Finding the thickness of a film with (001) faces that gives FeCo2 (I4/mmm) a chosen mean nearest-neighbour distance

The task is to find the thickness of a film with (001) faces at which FeCo2 (I4/mmm) has a mean nearest-neighbour distance of 2.4366 Å, give or take 0.0010 Å. We use PBEsol in Quantum ESPRESSO and try one setting after another. Only 5.3, 10.6, 15.9 and 21.3 Å are available as settings for the runs, and any answer must be chosen from among them.

A first run at 15.9 Å gives us 2.4410 Å. So far the result is too high. With only one point we do not know which way the setting should move, so a second run at 10.6 Å follows, giving 2.4493 Å. Since the result got worse, we go in the opposite direction to 21.3 Å and obtain 2.4370 Å. The result lies within the tolerance, which means the search is finished. Reaching 2.4366 Å took three runs.

All the runs from this walk-through are gathered in the next table, listed from first to last.

\begin{tabular}{lr}
\hline
thickness (Å) & mean nearest-neighbour distance (Å) \\
\hline
15.9 & 2.4410 \\
10.6 & 2.4493 \\
21.3 & 2.4370 \\
\hline
\end{tabular}